# Finding a chosen volume per atom among crystals of space group C2/m

Question: which of 10 crystals of space group C2/m has a volume per atom of 24.4 Å³, within 0.8 Å³? The volume per atom is calculated for one candidate at a time, with PET-OMat-S+D3(BJ) in UPET.

Listed below is the mean atomic mass of every candidate, known in advance.

| candidate | mean atomic mass (u) |
|---|---|
| TiSn2S6 | 53.1 |
| MgSn2O3 | 51.6 |
| Mg2ZnCl6 | 36.3 |
| WTeS | 114.5 |
| LaSc6InN8 | 39.7 |
| Mg2SnBr6 | 71.9 |
| ScInN2 | 46.9 |
| Na4AlGaNi2F14 | 26.0 |
| Bi4AsTe4I | 154.8 |
| RbKLa2Te4 | 114.1 |

Guide for the choice: in earlier results for crystals of space group C2/m, mean atomic mass and volume per atom mostly rise together. First candidate: ScInN2, with a volume per atom of 12.0 Å³. The result is below target. Next comes RbKLa2Te4, whose mean atomic mass is higher at 114.1 u, and it gives 38.7 Å³. By a straight-line estimate the target lies at a mean atomic mass of about 78.1 u. Next is Mg2SnBr6 (71.9 u), the closest left: 28.9 Å³. On a linear estimate, the required mean atomic mass is about 52.5 u. The nearest remaining crystal, TiSn2S6 with 53.1 u, gives 21.3 Å³. Search ends without a match. From the results so far and the rule guiding the search, the wanted crystal should have a mean atomic mass between 53.1 u and 71.9 u, but none of the untried candidates falls in that range. Closest result: TiSn2S6, with 21.3 Å³. Total: four runs.